For Ag (R-3m) I looked for the thickness of a film with (0001) faces that gives a mean nearest-neighbour distance of 2.79 Å, accepting a deviation of up to 0.01 Å. The calculations were done with MEAM in LAMMPS. I can run the calculation at 4.7, 7, 14 and 21 Å and at no other setting.

Starting point: 14 Å, with a result of 2.85 Å. The result lies above the target. To see which way the value moves, I made a second run at 7 Å. It comes out at 2.84 Å.

Since the change went the right way but fell short, the next setting is 4.7 Å, further along. Result: 2.80 Å. This is close enough to the target of 2.79 Å, and the search ends after three runs.